The question was which pressure brings the mean nearest-neighbour distance of Cs2InAuBr6 (Fm-3m) to 3.002 Å, give or take 0.003 Å. I answered it with PBE runs in GPAW. The calculations can only be done at 0, 0.5, 1 and 2 GPa, so those are the values to pick from.

The starting point was 0 GPa, which gave 3.017 Å. The value so far is too high. We know that pressure usually brings the atoms closer together. So I tried 1 GPa next. It gives 2.986 Å. A linear estimate from the last two runs puts the target near 0.48 GPa. I used 0.5 GPa, the closest setting available. The result was 3.001 Å. This lies within the tolerance of the target. The search took three runs.

Below is each run I described, in the same order.

```
pressure (GPa)  mean nearest-neighbour distance (Å)
0                                             3.017
1                                             2.986
0.5                                           3.001
```